The aim is to find the biaxial strain in the (110) plane at which YInF6 (P4/mmm) has a strain normal to the plane of -0.7 %, within 0.1 %. The runs use r2SCAN+SOC in the unnamed code. The possible settings are -1.5, -0.75, +0.75 and +1.5 %. Values between them were not calculated.

At -1.5 %, the first result is 1.4 %. The result so far was too high. Since a crystal that is stretched in a plane usually gets thinner across it, the next run used -0.75 %. It gave 0.7 %. A straight line through the last two runs reaches the target at about +0.75 %. The nearest available setting is +0.75 %. It gives -0.7 %. This is within the tolerance, and the search ended.